## Target volume per atom of WTeO6 (Cmmm): search over biaxial strain in the (100) plane

Sought: the biaxial strain in the (100) plane that gives WTeO6 (Cmmm) a volume per atom of 15.028 Å³, within 0.040 Å³. All runs were made with PET-MAD-S 1.6 in UPET. No settings other than -1.6, -0.8, 0, +0.8 and +1.6 % were considered in the calculations.

First, a run at 0 % is performed, giving 14.715 Å³.

The next run used +0.8 %, which gave 14.913 Å³. This setting was chosen on the side indicated by physics, since stretching a crystal usually gives it more volume and the preceding value was too low.

The target is estimated at about +1.26 % by a straight line through the two latest runs. The nearest setting that can be used is +1.6 %, and it gives 15.119 Å³.

The closest result, 15.119 Å³, was obtained with +1.6 %, but it lies outside the tolerance, as does the result for the other neighbouring setting. Of the two settings, +0.8 % and +1.6 %, neither reaches 15.028 Å³, which lies between their results. Linear interpolation gives about +1.25 %.